Our target is a minimum direct gap of 2.278 eV, with a tolerance of 0.080 eV. The candidates are 11 crystals that contain niobium. We compute their minimum direct gaps one by one with RPBE in GPAW 26.7.0. All crystal structures had been optimized with PBE before the calculations. The table below gives the known mean atomic mass of every candidate.

\begin{tabular}{lrr}
\hline
candidate & structure & mean atomic mass (u) \\
\hline
NaLiTaNbO6 & R3 & 39.98 \\
LuNbO4 & P2\_1 & 55.31 \\
Na2TaNbO6 & Fm-3m & 41.58 \\
TaNbAg2O6 & P4/mmm & 58.56 \\
LiTaNbAgO6 & R3 & 48.47 \\
K2NaNb3Se9 & P3m1 & 72.71 \\
TaNbS5 & Pmn2\_1 & 62.02 \\
K2TaNbO6 & Fm-3m & 44.80 \\
NbNO & I4\_1md & 40.97 \\
K2TaNbO6 & R3m & 44.80 \\
K2NaNb3O9 & P3m1 & 34.93 \\
\hline
\end{tabular}

Among crystals that contain niobium, a higher mean atomic mass mostly goes with a smaller minimum direct gap. This is known from earlier results. It helps us choose the next candidate.

A first calculation for K2NaNb3Se9 yields a minimum direct gap of 0.387 eV. Too low. Next comes LiTaNbAgO6, with a lower mean atomic mass of 48.47 u. It yields 2.300 eV. The tolerance is met. We have found the crystal after two runs.